**Screening of crystals that contain gallium for a target volume per atom**

The search concerned 10 crystals that contain gallium. A volume per atom of 17.8 Å³, with a tolerance of 0.5 Å³, was to be found, and the candidates were calculated one at a time at the PBE level with the unnamed plane-wave code.

The mean atomic mass, already known for each candidate, is listed in the following table.

```
candidate            mean atomic mass (u)
Ga2GeO2 (P4mm)                         49
GaAgP (P4/nmm)                         70
Ga4As3N (I4/mmm)                       65
Ga3Bi2As (Imm2)                       117
GaH3 (P6/mmm)                          18
Ga4O (Pm-3m)                           59
GaInN2 (P3m1)                          53
Zn2Ga2O3 (P-3m1)                       45
GaIn3P4 (P-43m)                        67
GaIn3Sb2N2 (P4/mmm)                    86
```

Since, for crystals that contain gallium, a higher mean atomic mass has mostly been accompanied by a larger volume per atom in earlier results, candidates are chosen with this in view.

For GaInN2, calculated first, the result was 13.9 Å³. The value falls short of the target. Accordingly, GaIn3P4, whose mean atomic mass is higher at 67 u, was calculated next and yielded 25.0 Å³. Drawing a straight line through the previous two results pointed to a mean atomic mass of about 58 u. Among those left, Ga4O (59 u) was closest. Its result was 17.8 Å³. This crystal is therefore the one that was sought, and the search is ended.